### Screening crystals of four elements by density

We are looking for a crystal among 9 crystals of four elements whose density is 4.658 g/cm³, give or take 0.200 g/cm³. Each candidate is calculated separately with MACE-MPA-0 in MACE 0.3.16. We already know the mean atomic mass of all candidates. Here it is:

| candidate | structure | mean atomic mass (u) |
|---|---|---|
| Al3Ga2Sb4As | R3m | 78.24 |
| La2YScO6 | P4/mmm | 50.77 |
| ScMn2SbO6 | Fm-3m | 37.26 |
| CdSiGe2S5 | Cm | 49.56 |
| HfCrMoN3 | I4mm | 61.41 |
| GaInCo2Cu2 | P-6m2 | 71.58 |
| CdSnSeS | R3m | 85.54 |
| VSi4SnC4 | Imm2 | 33.00 |
| FeNi5PdRe | P4/mmm | 80.24 |

We can use a trend from earlier results here. For crystals of four elements, those with a higher mean atomic mass mostly also have a higher density.

We start with GaInCo2Cu2, which gives 8.784 g/cm³. Since the result is too high, the next candidate should have a lower mean atomic mass. We take ScMn2SbO6 (37.26 u) and get 4.771 g/cm³. With this result, the crystal we were after has been found.